**Finding the biaxial strain in the (001) plane at which MnCoNi2 (Pmm2) reaches a target maximum atomic spin moment**

To find the biaxial strain in the (001) plane that gives MnCoNi2 (Pmm2) a maximum atomic spin moment of 2.822 μB (within 0.006 μB), I ran a series of PBEsol calculations in VASP. Runs can be set up at -4.5, -3, -1.5 and 0 %, but not at any setting other than these.

At 0 % the result is 2.868 μB. The first run used a setting at one end of the range, and its value came out too high. That leaves only the settings on one side, so the next run uses -3 %. It gives 2.792 μB. A straight line through the last two runs reaches the target at about -1.8 %. The nearest available setting is -1.5 %, which gives 2.825 μB. That is within tolerance of the target, so the search stops here.